# Protocol: finding a chosen shear modulus within a set of crystals of space group I4/m

Which of 10 crystals of space group I4/m has a shear modulus of 61.2 GPa, within 2.0 GPa? The shear modulus is calculated for one candidate at a time with EAM in LAMMPS 22 Jul 2025. The mean nearest-neighbour distance of each candidate is known from earlier calculations and is listed in the table below.

| candidate | mean nearest-neighbour distance (Å) |
|---|---|
| Ag4Mo | 2.8779 |
| Pt4W | 2.7887 |
| NiAg4 | 2.8073 |
| Co2NiPt12 | 2.6824 |
| Pd4W | 2.7845 |
| Ni2CuPt12 | 2.6811 |
| AlPt4 | 2.7666 |
| CoCu4 | 2.5367 |
| AgW4 | 2.7587 |
| CoNi2Pt12 | 2.6806 |

Earlier results for crystals of space group I4/m show that those with a larger mean nearest-neighbour distance mostly have a lower shear modulus. This guides the choice of the next candidate. Pd4W is calculated first, and its shear modulus is 35.3 GPa. The value is too low. We move to a smaller mean nearest-neighbour distance and take Co2NiPt12 (2.6824 Å), which gives 76.3 GPa. A linear estimate from the last two results places the target near a mean nearest-neighbour distance of 2.7200 Å. The closest remaining candidate is AgW4, with 2.7587 Å, which yields 120.5 GPa. This runs against the rule of thumb: the result for AgW4 lies further from the target. The mean nearest-neighbour distance is therefore not the only thing that matters, and the search proceeds. Since the value is too high, the next crystal should have a larger mean nearest-neighbour distance. The choice is AlPt4, at 2.7666 Å, and it yields 60.9 GPa. This crystal is the one that was looked for, so the search ends here.